For Al3AsP2 (Imm2), we search for the biaxial strain in the (001) plane that yields a mean nearest-neighbour distance of 2.4007 Å, allowing a deviation of 0.0009 Å. Each trial is a calculation with PBE in GPAW 26.7.0. For this question we are restricted to runs at 0, +0.8, +1.6 and +2.4 %.

The search opens with a run at +0.8 %, and the result is 2.4065 Å. The result up to this point is too high. It is known that stretching a crystal usually moves its atoms apart, so the setting has to be shifted accordingly, and with 0 % the calculation gives 2.4003 Å. That is within the tolerance around the target of 2.4007 Å, which brings the search to an end. By interpolating between the results, we estimate that 2.4007 Å exactly would correspond to about +0.052 %.